# Exercise: screening crystals of four elements for a target effective electron mass

We are given 12 crystals of four elements. We look for one whose effective electron mass equals 0.289 mₑ to within 0.020 mₑ. Each candidate is calculated separately with r2SCAN in VASP. Earlier calculations provide one number per candidate, the minimum direct gap. The table shows them.

```
candidate   structure  minimum direct gap (eV)
RbCa4AsO3       P-6m2                    2.074
Cd4Hg2SeS5       P3m1                    0.319
LaTaSn2O6         R-3                    3.038
Sc2InBN4         P3m1                    1.253
CaSn2PbO6        Pmm2                    3.072
Zn2BeHg3S6         Cm                    0.907
Ba2CaTi3O9      P-3m1                    2.425
MgAg2SnSe4      I-42m                    0.445
MgBeCd2S4        P3m1                    2.243
Zn6Te2Se3S       P3m1                    0.917
AlGa2SbAs2         Pm                    0.597
La2YAlO6       P4/mmm                    2.283
```

Earlier results for crystals of four elements show a trend. Those with a larger minimum direct gap mostly have a larger effective electron mass. We use this to guide the choice.

A first calculation for Ba2CaTi3O9 yields an effective electron mass of 0.623 mₑ. The result exceeds the target. The next candidate should have a smaller minimum direct gap. We take Zn2BeHg3S6, whose minimum direct gap is 0.907 eV, and obtain 0.129 mₑ. From the last two points, a straight line predicts a minimum direct gap of roughly 1.399 eV. The nearest remaining crystal is Sc2InBN4, with 1.253 eV. It yields 0.293 mₑ. This lies within the tolerance. The search therefore stops at this crystal.